**Locating the strain along a shortest lattice vector under uniaxial stress at which ZrS2 (single layer) attains a prescribed minimum direct gap**

This section follows a search for the strain along a shortest lattice vector under uniaxial stress that gives ZrS2 (single layer) a minimum direct gap of 2.04 eV, within 0.01 eV, the minimum direct gap being calculated with r2SCAN in VASP 6.6.1. The calculations, however, can be carried out only at the settings 0, +1, +2 and +4 %, and the answer must therefore be sought among these values.

We begin at +4 %, where the calculation gives 1.78 eV.

Since the first run used a boundary setting and fell short of the target, there was no choice about the direction in which to proceed. The following run, with +1 %, gave 1.97 eV.

A straight line through the last two runs reaches the target at about -0.1 %. The nearest available setting is 0 %, which gives 2.04 eV.

The value is within the tolerance, so the search stops at this point.